The question is at which strain along [110] under uniaxial stress the mean nearest-neighbour distance of BaSrRu2O6 (P4/mmm) reaches 2.1584 Å, within 0.0001 Å. This is answered by calculations with PBE in Quantum ESPRESSO 7.5. Only a fixed set of settings can be used for the runs, namely -2, -1, 0, +1 and +2 %.

The first run, at +2 %, gives 2.1593 Å. The value so far is too high. Since stretching a crystal usually moves its atoms apart, the next run uses +1 %, which gives 2.1587 Å. The last step went the right way but not far enough, so -1 % is tried next. It gives 2.1545 Å. Since the target falls between the values obtained at -1 % and +1 %, a run at 0 % was made, giving 2.1584 Å. The target of 2.1584 Å is thus met within tolerance, and the search stops here.